Using HSE06 in the unnamed plane-wave code, we looked for the biaxial strain in the (0001) plane at which the band gap of ZnGeO3 (R-3) equals 4.732 eV to within 0.040 eV. Before these calculations, all structures were relaxed with r2SCAN. Runs are only possible at the following settings: -2.4, -1.2, 0, +1.2 and +2.4 %.

A first run at -1.2 % comes out at 4.604 eV. Because the result is too low and the trend is not yet known, a second calculation follows at +1.2 %, with 4.208 eV. A straight line through the last two runs reaches the target at about -2.0 %. The nearest available setting is -2.4 %, and it gives 4.758 eV. The result is within the tolerance, which completes the search after three runs.